Which of 10 crystals that contain oxygen has a transverse speed of sound of 2.3 km/s, within 0.1 km/s? The transverse speed of sound is calculated with MACE-MPA-0 in MACE 0.3.16, one candidate at a time. The table below lists the mean atomic mass of every candidate, known beforehand.

| candidate | structure | mean atomic mass (u) |
|---|---|---|
| HfGeO4 | Pc | 52.5 |
| SbO | Pm-3m | 68.9 |
| Mg2Zn3CdO6 | Cm | 37.8 |
| Sc2InCu3O6 | C2/m | 40.9 |
| Ba3Bi2O6 | I4/mmm | 84.2 |
| La2ScTiO6 | P4/mmm | 46.7 |
| ZrO2 | Pbca | 41.1 |
| LaScAlGaO6 | R3 | 37.7 |
| Li2TaNbO6 | R3 | 38.4 |
| SiGePb2O8 | Cmm2 | 53.6 |

Earlier results for crystals that contain oxygen show that those with a higher mean atomic mass mostly have a lower transverse speed of sound. This guides the choice of the next candidate.

We start with La2ScTiO6 and obtain 3.8 km/s. This is too high, so the next candidate has a higher mean atomic mass: Ba3Bi2O6, at 84.2 u. It gives 2.2 km/s. The match is within the tolerance, so the search over crystals is complete.